Tuning the mean nearest-neighbour distance of Ga3InSe3S (P3m1) through the biaxial strain in the (0001) plane

The question here is at which biaxial strain in the (0001) plane the mean nearest-neighbour distance of Ga3InSe3S (P3m1) comes to 2.5002 Å, to within 0.0010 Å. Calculations with PBE+D3(BJ) in GPAW are used to find it. Keep in mind that runs are possible at 0, +0.75, +1.5 and +2.25 % and at no other settings.

We start with 0 % and obtain 2.4941 Å. We know that stretching a crystal usually moves its atoms apart. With the current value too low, this points to +1.5 % as the next setting, and the run there gives 2.5070 Å.

If we draw a straight line through the last two results, it meets the target near +0.71 %. We therefore run at +0.75 %, the closest available setting, and obtain 2.5006 Å. This value is close enough to the target, so the search is finished.